Using HSE06@PBE in GPAW, we calculate the band gap of 8 crystals that contain magnesium one by one until a value of 1.762 eV, within 0.100 eV, is found. The geometries were taken from a preceding relaxation with PBE. Each candidate's mean atomic mass is available beforehand and is shown below.

```
candidate,structure,mean atomic mass (u)
Mg4TeSeS2,Pm,46
Mg3ZnO4,P-6m2,25
MgZnSi2N4,P2_1,25
MgZnGa4O8,F-43m,35
MgSn5O6,Cm,59
CsRbMg2F6,P-6m2,38
Mg2Cd2P2BrCl,C2,56
MgGeSn2N4,C2,49
```

In crystals that contain magnesium, as earlier results show, those with a higher mean atomic mass mostly have a smaller band gap. The search is directed accordingly. Starting with MgZnSi2N4, we obtain a band gap of 4.933 eV. Because this is too high, the search moves to Mg4TeSeS2, a crystal with a higher mean atomic mass of 46 u. Its result is 2.725 eV. A straight line through the last two results puts the target at a mean atomic mass of about 55 u. Of the crystals left, Mg2Cd2P2BrCl comes nearest, with 56 u, and gives 2.387 eV. This is too high, so a crystal with a higher mean atomic mass comes next: MgSn5O6, whose mean atomic mass is 59 u. It gives 1.739 eV. With this result, the crystal sought has been found, after four runs in total.